The maximum atomic spin moment of 11 films that contain palladium is calculated one by one with r2SCAN in the unnamed code until one comes within 0.10 μB of 3.80 μB. All structures used here had first been relaxed with PBEsol.

Values of the density of states near the Fermi level for all candidates come from earlier calculations and are shown here.

```
candidate            crystal structure                     film  DOS within 0.2 eV of the Fermi level (states/eV per atom)
NiPd(110)                       P4/mmm                    5.6 Å                                                      1.158
Ni3PdPt2(100)                        –   8 Å, Pt at the surface                                                      1.087
Co3Ni3Pd2Pt(11-20)                   –   8 Å, Pt at the surface                                                      0.872
Ni6AuPd(110)                         –   8 Å, Au at the surface                                                      1.039
Hf2Mn5Pd3Ge5(10-10)                  –  10 Å, Hf at the surface                                                      0.510
InCo3Ni3Pd2(11-20)                   –   8 Å, In at the surface                                                      0.901
Co4Pd3(100)                       C2/m                   15.6 Å                                                      0.816
Ni5Cu2Pd3(110)                       –   9 Å, Cu at the surface                                                      1.124
NiCuPd2(110)                         –   8 Å, Cu at the surface                                                      0.953
MnFePdSi(110)                    F-43m                    8.2 Å                                                      0.556
Co2Ni3Pd(100)                        –   8 Å, Co at the surface                                                      1.036
```

Since earlier results for films that contain palladium show that those with a higher density of states near the Fermi level mostly have a smaller maximum atomic spin moment, the density of states near the Fermi level of each candidate offered a guide to where its maximum atomic spin moment would lie.

For the first candidate, Ni3PdPt2(100), the calculated maximum atomic spin moment is 0.95 μB. The result is too low. Turning to a lower density of states near the Fermi level, the next candidate is Hf2Mn5Pd3Ge5(10-10) (0.510 states/eV per atom), which gives 3.73 μB. The target of 3.80 μB is met by Hf2Mn5Pd3Ge5(10-10), with 3.73 μB, after two runs.